Calculations with PET-OMat-S+D3(BJ) (UPET) were run on one candidate after the other to find which of 16 crystals of 5 elements has a volume per atom of 11.24 Å³, with a tolerance of 0.70 Å³. Each candidate's mean atomic mass, known before the search, is shown below.

```
candidate       structure  mean atomic mass (u)
Mg5Cd6HgTe6S6        P31m                  81.4
Bi4Sb3AsTe6Se6         Pm                 125.8
Hg3AsSe3SI         P6_3mc                 119.2
ScAl2Ga2InN6           Cm                  36.4
Sc2BiSbTe2Se4          Cm                  99.2
Mg2Zn2SiGeO8           Cm                  29.1
LaMgTlMoO6          F-43m                  56.0
Cu2Ag4AsPSe8           C2                  81.0
Bi2SbAsTe3Se3          Pm                 123.4
Cd3HgTe2SeS            Cm                 113.0
KPH2SO3                Cm                  19.0
ZrHfSi2Ge2N8           Pm                  41.7
BiSbTeSeS              Cm                 113.9
BaSrZn2S2O2          Amm2                  56.5
Al3In3Sb2As3P        P31m                  77.1
MgCd2HgTe2S2           Cm                  96.1
```

The choice of candidates was guided by earlier results for crystals of 5 elements, in which those with a higher mean atomic mass mostly show a larger volume per atom.

Calculation starts with ZrHfSi2Ge2N8, which gives 13.10 Å³. The value lies above the target. The search therefore moves to ScAl2Ga2InN6, whose mean atomic mass of 36.4 u is lower, and obtains 12.18 Å³. Too high. A crystal with a lower mean atomic mass is chosen, Mg2Zn2SiGeO8 (29.1 u), and gives 11.58 Å³. This crystal is therefore the one sought, and the search ends here.